**Among crystals of space group Pm that contain sulfur, a crystal with the right density**

Among 12 crystals of space group Pm that contain sulfur, the search looks for one whose density comes to 4.153 g/cm³, give or take 0.100 g/cm³, calculating candidates one by one with PBE in GPAW.

Each candidate comes with a known mean atomic mass, collected in the table below.

| candidate | mean atomic mass (u) |
|---|---|
| Hg2Pb2Se3S | 135.57 |
| Li2Al2Se3S | 42.10 |
| Cd5HgSe3S3 | 91.31 |
| Ge2TeS | 76.23 |
| Pd2Te2SeS | 96.51 |
| Zn2Pb2Se3S | 101.77 |
| GeSnSeS | 75.59 |
| Zn3HgTeSe2S | 89.29 |
| TaVS5 | 56.03 |
| Cd2Pb2Se3S | 113.52 |
| Nb2Mo2SeS5 | 61.70 |
| Zn2Hg2TeSeS2 | 100.33 |

The choice is guided by a trend seen in earlier results for crystals of space group Pm that contain sulfur: those with a higher mean atomic mass mostly have a higher density as well. First in line is Zn2Hg2TeSeS2, with a calculated density of 6.264 g/cm³. Since the value is above the target, the search moves to a crystal with a lower mean atomic mass, namely Nb2Mo2SeS5 (61.70 u), which gives 5.801 g/cm³. That is too high, so the next candidate should have a lower mean atomic mass: Li2Al2Se3S, with 42.10 u. It gives 3.036 g/cm³. On a linear estimate from the last two results, the target lies at a mean atomic mass near 50.02 u. TaVS5, with 56.03 u, is the closest of the remaining crystals and gives 4.166 g/cm³. The result sits close enough to the target to settle the matter, and the search ends with this crystal after four runs.